**Search over pressure for a given mean nearest-neighbour distance of ScAg (CsCl type)**

For ScAg (CsCl type), the pressure is varied until the mean nearest-neighbour distance is within 0.01 Å of 2.94 Å. The runs use r2SCAN in the unnamed plane-wave code. The available settings are limited to 0, 2.5, 5, 7.5 and 10 GPa.

Starting at 10 GPa, the result is 2.87 Å. The value so far is too low. Since pressure usually brings the atoms closer together, the next setting is 7.5 GPa, which gives 2.89 Å. The last step went the right way but not far enough, so the next run is at 5 GPa. It gives 2.91 Å. The previous step did not go far enough, so 2.5 GPa is tried next, with the result 2.93 Å. The value falls inside the tolerance, which ends the search.